The task is to find the biaxial strain in the (11-20) plane at which the density of LiNbO3 (R3c) reaches 4.44 g/cm³, within 0.01 g/cm³. We answer it with PBE calculations in VASP. Here the available settings are -2.4, -1.2, 0, +1.2 and +2.4 %, and results exist for no others.

We begin at -2.4 % and obtain 4.67 g/cm³. As the value we have is too high, we use the fact that stretching a crystal usually lowers its density to decide where to go next. This points to 0 %, for which the calculation gives 4.52 g/cm³. On a straight line through the last two points, the target lies at about +1.3 %. The closest setting we can use is +1.2 %, and there the result is 4.44 g/cm³. With this result inside the tolerance, the search is finished.